Selecting from crystals that contain silicon by transverse speed of sound

We look among 13 crystals that contain silicon for one whose transverse speed of sound equals 2.5 km/s to within 0.1 km/s. Each candidate in turn receives a SevenNet-l3i5+D3(BJ) calculation in SevenNet. The following table gives, for every candidate, the volume per atom known from earlier calculations.

| candidate | structure | volume per atom (Å³) |
|---|---|---|
| Mg2SiGeN4 | Pc | 11.203 |
| ZrHfSiGeO8 | Pm | 10.730 |
| HfSi4GeN8 | Pm | 11.790 |
| Si11GeN16 | P1 | 10.624 |
| SiC | P6_3mc | 10.268 |
| ZrNb2Si3O12 | P1 | 16.190 |
| Co4SiGe3 | R3 | 11.658 |
| ZrSi3Sn2O12 | P1 | 14.720 |
| Hf2SiSnO8 | Pc | 11.239 |
| NbRhSi | half-Heusler | 16.607 |
| Mg2TiSiO6 | R3 | 9.573 |
| Mg3Ti2ZnSi2O12 | P1 | 10.955 |
| SiC | zinc blende | 10.266 |

The choice of the next candidate follows a trend seen in earlier results for crystals that contain silicon: a larger volume per atom mostly comes with a lower transverse speed of sound.

1. The search starts with Co4SiGe3. Its transverse speed of sound is 2.8 km/s.
2. This result is too high, so we turn to a crystal with a larger volume per atom: ZrSi3Sn2O12, whose volume per atom is 14.720 Å³. It gives 2.5 km/s.

With this crystal the search reaches its goal. It takes two runs in all.